Finding a crystal of the right density among crystals that contain platinum

We search 11 crystals that contain platinum for a density of 6.1 g/cm³, within 0.4 g/cm³, calculating one candidate at a time with PBEsol in VASP. Each candidate's mean atomic mass is known already. These values are listed below.

<table>
<tr><th>candidate</th><th>mean atomic mass (u)</th></tr>
<tr><td>CoPdPtW (Pmmm)</td><td>136.07</td></tr>
<tr><td>Fe3Co4Pt (P4/mmm)</td><td>74.79</td></tr>
<tr><td>K2PtCl6 (P4/mnc)</td><td>54.00</td></tr>
<tr><td>PdPtSi (C2/m)</td><td>109.86</td></tr>
<tr><td>PtTeSe (P2_1/m)</td><td>133.88</td></tr>
<tr><td>NiPd3Pt2SiGe2 (Pm)</td><td>104.61</td></tr>
<tr><td>Fe9PtSn2 (Cmmm)</td><td>77.93</td></tr>
<tr><td>Fe2Co3Pt3 (R-3m)</td><td>109.22</td></tr>
<tr><td>FeNi4Pd2Pt (P4mm)</td><td>87.32</td></tr>
<tr><td>Al9Pt2 (P2_1/c)</td><td>57.55</td></tr>
<tr><td>AgPt (CsCl type)</td><td>151.48</td></tr>
</table>

Among crystals that contain platinum, a higher mean atomic mass has mostly gone together with a higher density in earlier results. This trend, which we apply only within crystals that contain platinum, guides our choice.

1. Beginning with K2PtCl6, we find a density of 3.5 g/cm³.
2. The result is too low, so we pick Fe3Co4Pt, which has a higher mean atomic mass of 74.79 u. Its calculation gives 10.8 g/cm³.
3. A straight line through the last two results puts the target at a mean atomic mass of about 61.40 u. Of the candidates left, Al9Pt2 comes nearest with 57.55 u, and it gives 5.9 g/cm³.

This is the crystal we were looking for, so the search ends here after three runs.